For Si9Ge5 (R3m), we want to find the biaxial strain in the (10-10) plane at which the strain normal to the plane comes to 1.6 %, within 0.1 %. We answer this with calculations using PBE in the unnamed plane-wave code. To answer this, we work with a short list of settings: -3, -1.5, +1.5 and +3 %. No other settings can be used for the runs.

Our first calculation is at -1.5 %, and the result is 0.7 %. At this point the result is too low. Here a basic fact helps us: a crystal that is stretched in a plane usually gets thinner across it. Following it, we choose -3 % for the next run and obtain 1.6 %. We have reached 1.6 % within the tolerance, and the search ends here.